This section follows a search through 11 crystals of three elements for an effective electron mass of 0.70 mₑ, with a tolerance of 0.02 mₑ, where each candidate was calculated in turn with AM05 in VASP 6.6.1. The calculations start from structures that had already been relaxed with HSE06. Known from earlier work, the band gap of each candidate appears in the table below.

| candidate | structure | band gap (eV) |
|---|---|---|
| LaAlO3 | cubic perovskite | 3.5 |
| InSbF6 | R-3 | 3.5 |
| GaCuO2 | R-3m | 1.0 |
| YTaO4 | P2/c | 4.1 |
| AlCuO2 | R-3m | 2.0 |
| CuBSe2 | I-42d | 1.4 |
| CsBaBr3 | Pnma | 4.4 |
| ZnSnO3 | I4/mcm | 0.7 |
| InAsF6 | R-3 | 4.0 |
| InPF6 | R-3 | 5.0 |
| LuAlO3 | cubic perovskite | 3.0 |

For crystals of three elements, previous results indicate that the effective electron mass is mostly larger when the band gap is larger, and the search made use of this.

The search begins with YTaO4, which gives an effective electron mass of 1.68 mₑ. Being too high, the result leads to ZnSnO3, a candidate with a smaller band gap of 0.7 eV. Its calculation gives 0.15 mₑ. Drawing a straight line through the last two points gives a band gap of roughly 1.9 eV for the target, and the nearest remaining candidate, AlCuO2 (2.0 eV), yields 0.69 mₑ. This is the crystal the search was looking for, so no further candidates were examined.